Finding the strain along [1-100] under uniaxial stress that gives Co7Pd3 (P3m1) the wanted volume per atom

Here the target is a volume per atom of 12.414 Å³ for Co7Pd3 (P3m1), within 0.005 Å³, and the quantity we vary is the strain along [1-100] under uniaxial stress. Calculations are done with PBE in VASP. Keep in mind that calculations are available only at -1, -0.5, 0, +0.5 and +1 %, so the answer has to be one of these settings.

Starting at -1 %, we find 12.367 Å³. So far the result is too low. Recall that stretching a crystal usually gives it more volume. Following that, we try 0 % next and obtain 12.413 Å³. This is within the tolerance, so the search stops here.